The question is what pressure brings the volume per atom of GaNi2Ru (Heusler) to 11.922 Å³, give or take 0.040 Å³. It is settled by PET-OMat-S calculations in UPET. The choice is restricted to 0, 4, 8 and 12 GPa.

The first run, at 8 GPa, gives 12.010 Å³. 12 GPa is tried next because the value so far is too high and pressure lowers the volume per atom. The result is 11.814 Å³. The results for 8 GPa and 12 GPa lie on either side of 11.922 Å³. These are adjacent settings, so there is nothing left to try, and neither is within the tolerance. Of the two, 8 GPa comes closer with 12.010 Å³. Interpolating linearly gives about 9.8 GPa for the target.